We determine at what thickness of a film with (0001) faces the ionisation energy of AlN (P6_3/mmc) comes to 6.314 eV within a tolerance of 0.020 eV. The calculations are carried out with HSE06@PBE in GPAW. The structures used here were not relaxed in the present calculations but had previously been relaxed with PBE. The setup permits computations at 6.3, 10.4, 14.6 and 18.8 Å, and no further settings are included in the series.

The search opens with a run at 18.8 Å, which gives 5.899 eV. With the first run placed at the outermost setting and its result below the target, every remaining candidate lies on one side. The next step is 14.6 Å, and it gives 5.999 eV.

Since the previous step was in the right direction but too short, we proceed to 10.4 Å, where the result is 6.203 eV. The change moved the value toward the target without reaching it. The next run is therefore made further on, at 6.3 Å, and yields 6.313 eV. Since this falls inside the tolerance, the search ends, after four runs in total.